# Looking through crystals of space group P3m1 that contain arsenic for a set maximum zone-centre phonon frequency without LO shift

Among 13 crystals of space group P3m1 that contain arsenic, we look for a maximum zone-centre phonon frequency without LO shift of 174.8 cm⁻¹, within 20.0 cm⁻¹. Calculations with SevenNet-0 in SevenNet handle one candidate at a time.

We already know the mean atomic mass of all candidates. Here it is:

| candidate | mean atomic mass (u) |
|---|---|
| GaIn2Sb2As | 103.0 |
| In4As3P | 89.4 |
| Al3Sb2As | 66.6 |
| AlIn2SbAs2 | 88.0 |
| Cd2AsCl | 83.8 |
| B2SbAs | 54.6 |
| Hg2AsI | 150.8 |
| Al2Ga4AsN5 | 39.8 |
| Al3AsP2 | 36.3 |
| In2SbAs | 106.6 |
| AlInSbAs | 84.6 |
| AlGaAsN | 46.4 |
| Mn3Cu3Sb2As | 74.9 |

Past calculations on crystals of space group P3m1 that contain arsenic point to a trend. A higher mean atomic mass mostly comes with a lower maximum zone-centre phonon frequency without LO shift. This guides the choice of candidates.

Starting with Al3Sb2As, we get 310.7 cm⁻¹.

That is too high, so the next candidate should have a higher mean atomic mass. The choice is AlIn2SbAs2, whose mean atomic mass is 88.0 u. It gives 305.6 cm⁻¹.

The result is too high. The next pick is In2SbAs, with a higher mean atomic mass of 106.6 u. It returns 181.3 cm⁻¹.

This crystal matches 174.8 cm⁻¹ closely enough. The search is over.